This report tracks a search among 13 crystals that contain arsenic for a density of 3.537 g/cm³ within 0.080 g/cm³, using PBE in SIESTA 5.4.2, one candidate per run.

The mean atomic mass of each candidate is already known:

```json
[
  {"candidate": "BAs", "structure": "wurtzite", "mean atomic mass (u)": 42.9},
  {"candidate": "GaAlAs2", "structure": "P-4m2", "mean atomic mass (u)": 61.6},
  {"candidate": "Al4In3As6P", "structure": "Cm", "mean atomic mass (u)": 66.6},
  {"candidate": "K2AuAs", "structure": "Cmcm", "mean atomic mass (u)": 87.5},
  {"candidate": "ZnSnAsP", "structure": "R3m", "mean atomic mass (u)": 72.5},
  {"candidate": "Al3Sb2As3P2", "structure": "R3m", "mean atomic mass (u)": 61.1},
  {"candidate": "Al2GaAs2N", "structure": "P3m1", "mean atomic mass (u)": 47.9},
  {"candidate": "GaAlAs2", "structure": "R3m", "mean atomic mass (u)": 61.6},
  {"candidate": "In2SbAs", "structure": "P-4m2", "mean atomic mass (u)": 106.6},
  {"candidate": "Al2InAsP2", "structure": "Imm2", "mean atomic mass (u)": 50.9},
  {"candidate": "Al4Ga3As6P", "structure": "Cm", "mean atomic mass (u)": 57.0},
  {"candidate": "FeAs2", "structure": "Pnnm", "mean atomic mass (u)": 68.6},
  {"candidate": "GaInAsN", "structure": "Cm", "mean atomic mass (u)": 68.4}
]
```

Earlier results show that for crystals that contain arsenic the mean atomic mass and the density mostly rise together: a higher mean atomic mass, a higher density. The choice follows this rule. Starting with K2AuAs, we obtain a density of 4.765 g/cm³. Since the value is too high, we pick Al4In3As6P, whose mean atomic mass is lower at 66.6 u. The result is 4.296 g/cm³. This is too high, so next is a crystal with a lower mean atomic mass: Al2InAsP2, with 50.9 u. It gives 3.565 g/cm³. This crystal fits the target within tolerance, so the search stops here.